# A target volume per atom among crystals that contain sulfur

Which of 12 crystals that contain sulfur reaches a volume per atom of 21.3 Å³, within 0.5 Å³, is settled by calculation. With MACE-MPA-0 in MACE, the candidates are treated one at a time.

The mean atomic mass is already known for all candidates. It is listed in the following table.

| candidate | structure | mean atomic mass (u) |
|---|---|---|
| Sr2SO5 | C2/m | 35.91 |
| Cd2SeSO8 | Amm2 | 38.65 |
| CaRhSO2 | P4/mmm | 41.41 |
| Pb2TeS | Pmm2 | 143.51 |
| In2CS | R3m | 68.43 |
| Na2ZnS2 | Ibam | 35.10 |
| Sr2CuSO2 | Immm | 50.47 |
| Cd2Hg2TeS3 | P3m1 | 106.22 |
| Ga4TeSeS2 | Fmm2 | 68.70 |
| Nb2SeS | P-6m2 | 74.21 |
| Cr2HgS4 | spinel | 61.83 |
| Mg6CuS7 | R-3m | 30.99 |

Earlier results for crystals that contain sulfur show that those with a higher mean atomic mass mostly have a larger volume per atom. This guides the choice of the next candidate. Starting with Sr2SO5, we find a volume per atom of 16.2 Å³. This is too low, so the next candidate should have a higher mean atomic mass: In2CS, with a mean atomic mass of 68.43 u. It gives 21.3 Å³. Its result lies within the tolerance of the target, so this is the crystal sought, found after two runs.